We want to find the biaxial strain in the (0001) plane at which GeTe (R3m) has a minimum direct gap of 1.122 eV, give or take 0.006 eV. The runs use GLLB-SC in GPAW 26.7.0. Before these calculations, the crystal structures had been relaxed with r2SCAN. Only the following settings are available for runs: -2, -1, 0, +1 and +2 %.

Our first setting is 0 %, which gives 1.138 eV. This is too high. To find out which way the value moves, we make a second run at +2 % and get 1.180 eV. The last two results, joined by a straight line, point to about -0.8 %. Running at the nearest available setting, -1 %, gives 1.122 eV. This meets the target within the tolerance. The search took three runs in total.